Among 11 crystals of two elements, I looked for one with a transverse speed of sound of 2.1 km/s, within 0.1 km/s, calculating one at a time with PET-OMat-S in UPET 0.3.1.

Each candidate's mean atomic mass was known in advance:

```
candidate           mean atomic mass (u)
FeSe (NiAs type)                      67
Mn3Fe5 (Cmm2)                         56
GaSb (wurtzite)                       96
FePd (WC type)                        81
KH (rock salt)                        20
Zr7V (P-6m2)                          86
Pt3Sn (Cu3Au type)                   176
Ge5C3 (P-43m)                         50
Cu8Ru (I4/mmm)                        68
CaO (rock salt)                       28
AlPt (R-3m)                          111
```

Earlier results for crystals of two elements show that those with a higher mean atomic mass mostly have a lower transverse speed of sound, so I used that to guide the choice.

The first candidate was Ge5C3, and its transverse speed of sound came out as 4.0 km/s.

The value was above the target. Going to a higher mean atomic mass meant AlPt, at 111 u, which gave 1.7 km/s.

Drawing a straight line through the last two points suggests a mean atomic mass of roughly 100 u. The closest remaining candidate is GaSb, at 96 u, which gave 2.3 km/s.

Unfortunately, the search ended without finding it. What the results and the search rule point to is a mean atomic mass between 96 u and 111 u, and there is no untested candidate left in that range. The closest value was that of GaSb, at 2.3 km/s.